Which of 10 crystals that contain niobium has an elastic constant C11 of 295.4 GPa, within 10.0 GPa? We calculate the elastic constant C11 for one candidate at a time with PET-OMAD-S in UPET 0.3.1.

The table below lists the formation energy of each candidate from earlier calculations.

```
candidate   structure  formation energy (eV/atom)
TaNbC2            P-6                       -0.16
NbMoSi          P-62m                       -0.60
ZrNb2MoN4       P-3m1                       -1.10
NbAl3          I4/mmm                       -0.42
NbWMo2          F-43m                       -0.06
Nb3WMo3           R3m                        0.33
Li2TaNbSe6        R-3                       -0.76
Zr2HfNbN4       P-6m2                       -1.78
Hf5NbAl2C4       P3m1                       -0.81
Nb2VCN2          I4mm                       -0.97
```

For crystals that contain niobium, earlier results link a higher formation energy to a lower elastic constant C11 in most cases. The choice of candidates follows this rule.

We start with NbAl3 and obtain an elastic constant C11 of 211.2 GPa. Since the value is below the target, the next choice is Li2TaNbSe6, whose formation energy is lower at -0.76 eV/atom. The result is 82.0 GPa. The result for Li2TaNbSe6 moved away from the target, against the rule of thumb. The formation energy is therefore not all that counts, and the search goes on. We need a higher value and therefore a lower formation energy. The next candidate, Zr2HfNbN4 (-1.78 eV/atom), yields 446.4 GPa. We need a lower value and therefore a higher formation energy. The next candidate, ZrNb2MoN4 (-1.10 eV/atom), yields 454.4 GPa. The rule of thumb fails for ZrNb2MoN4, whose result moved away from the target. Since the formation energy is not the only factor, we keep searching. Since the value is above the target, the next choice is Hf5NbAl2C4, whose formation energy is higher at -0.81 eV/atom. The result is 302.9 GPa. This crystal meets the target of 295.4 GPa, and the search stops here.